Finding the pressure that gives GeN2 (Pa-3) a chosen band gap

For GeN2 (Pa-3), which pressure gives a band gap of 3.2 eV? Within 0.1 eV is close enough. Calculations with AM05 in VASP will tell. The calculations used structures already relaxed with a different method, r2SCAN. The available settings are 0, 5, 10, 15 and 20 GPa. No others can be run.

The first run is at 0 GPa. It gives 2.5 eV. The first setting was the outermost one available. Its value was too low. So the remaining choices all lie on one side. We try 10 GPa next and obtain 2.9 eV. The change was in the right direction but too small. At 15 GPa, further along, we get 3.0 eV. Fit a straight line to the last two points. It meets the target at about 25.0 GPa. So the next run is at 20 GPa, the nearest setting, and gives 3.2 eV. This meets the target of 3.2 eV. We stop here.